**Search among crystals of space group P2/m that contain nickel for a crystal with a prescribed density**

Among 8 crystals of space group P2/m that contain nickel, one with a density of 6.540 g/cm³, within 0.400 g/cm³, was sought. The density was calculated for one candidate at a time with VASP at the LDA level.

Known values of the mean atomic mass for the candidates are listed as follows.

| candidate | mean atomic mass (u) |
|---|---|
| Fe3NiAu4 | 127 |
| FeCo2Ni3 | 58 |
| Ni2Cu5Pt3 | 102 |
| Ni3CuPt2 | 105 |
| CoNiRu2Si8 | 45 |
| Fe3Ni3Au2 | 92 |
| FeNiPtIr | 125 |
| Mg4CdNiO6 | 30 |

Earlier results for crystals of space group P2/m that contain nickel show that those with a higher mean atomic mass mostly have a higher density. This is used to guide the choice of candidates.

A first calculation for Fe3NiAu4 gave 15.203 g/cm³. The value exceeds the target. Accordingly, FeCo2Ni3, whose mean atomic mass is lower at 58 u, was calculated next and yielded 9.531 g/cm³. Since the last result was too high, a candidate with a lower mean atomic mass was taken. For Mg4CdNiO6 (30 u), 5.261 g/cm³ was obtained. Drawing a straight line through the previous two results pointed to a mean atomic mass of about 38 u. Among those left, CoNiRu2Si8 (45 u) was closest. Its result was 5.558 g/cm³. The search was ended without a match. From the results obtained so far and the rule by which the search was guided, the mean atomic mass of the wanted crystal is expected to lie between 45 u and 58 u, but none of the untried candidates falls in that interval. The closest result was obtained for CoNiRu2Si8, with 5.558 g/cm³.